### Data for crystals of two elements: locating a given band gap

A band gap of 0.634 eV, to within 0.100 eV, is sought among 11 crystals of two elements. Each candidate in turn is calculated with HSE03 in VASP 6.6.1. Each structure had first been relaxed with PBE.

The table below gives the known mean atomic mass of each candidate.

| candidate | structure | mean atomic mass (u) |
|---|---|---|
| BAs | zinc blende | 42.87 |
| WO2 | P4_2/mnm | 71.95 |
| LaBi | rock salt | 173.94 |
| MgSe | zinc blende | 51.64 |
| SiGe5 | Imm2 | 65.21 |
| CoGe | P2_13 | 65.78 |
| Tl2O3 | R-3c | 91.35 |
| Ge5C3 | P-43m | 49.90 |
| SiGe | Pmm2 | 50.36 |
| Sc2O3 | P-3m1 | 27.58 |
| SiGe2 | I-4m2 | 57.78 |

For crystals of two elements, previous results indicate that the mean atomic mass and the band gap tend to move in opposite directions, a higher mean atomic mass mostly accompanying a smaller band gap. The next candidate is chosen with this in mind.

First, SiGe2 is calculated, giving a band gap of 0.967 eV. The value is too high. A crystal with a higher mean atomic mass is taken next, SiGe5 (65.21 u), and gives 0.702 eV. The crystal sought has therefore been found, after two runs.